The question is which of 10 crystals of space group Cm has an effective electron mass of 0.250 mₑ, within 0.020 mₑ. The effective electron mass is calculated with PBEsol in CP2K, for one candidate at a time. Before these calculations, the structures were relaxed with PBE.

Earlier calculations give the band gap for every candidate. They are listed below.

| candidate | band gap (eV) |
|---|---|
| ZnGeSn2O4 | 1.2 |
| HfZnO3 | 2.4 |
| Zn2HgPbTe4 | 0.8 |
| AlInSbP | 0.4 |
| Al3InSb2P2 | 0.7 |
| RbNaAu6S4 | 1.0 |
| SrZr2PbO6 | 3.5 |
| Sc2SiGeO7 | 4.3 |
| K4Na2Al2As3P | 1.0 |
| SiGeO4 | 4.0 |

Earlier results for crystals of space group Cm show that those with a larger band gap mostly have a larger effective electron mass. This guides the choice.

The first calculation is for SiGeO4. Its effective electron mass is 0.649 mₑ. The value is too high. So the search moves to a smaller band gap. The next candidate is SrZr2PbO6 (3.5 eV), which gives 0.647 mₑ. The result is too high. The next candidate is HfZnO3, with a smaller band gap of 2.4 eV. It gives 0.357 mₑ. Since this is too high, ZnGeSn2O4 is chosen next. Its band gap, 1.2 eV, is smaller. It gives 0.505 mₑ. The result for ZnGeSn2O4 moved away from the target. This goes against the rule of thumb. So the band gap is not all that counts. The search goes on. Since the result is too high, the next candidate has a smaller band gap. Al3InSb2P2, with 0.7 eV, gives 0.248 mₑ. So this crystal meets the target of 0.250 mₑ. The search stops.